For GeSb2Te4 (I-4m2), the pressure giving a lattice parameter a of 6.0668 Å, within 0.0040 Å, is located through r2SCAN calculations in VASP. Only the following settings are available for runs: 0, 0.5, 1, 1.5 and 2 GPa.

The first run, at 0 GPa, gives 6.0788 Å. Pressure usually shortens the lattice parameters. As the value is too high, 1 GPa is the next setting to try. It gives 6.0404 Å. The last two runs, joined by a straight line, meet the target at roughly 0.31 GPa. The next run is at 0.5 GPa: 6.0591 Å. Look at 0 GPa and 0.5 GPa. No other setting lies between them. The target of 6.0668 Å falls between their results. But both results miss the tolerance. So the search ends with 0.5 GPa as the closest, at 6.0591 Å. Drawing a straight line between the two results gives about 0.30 GPa.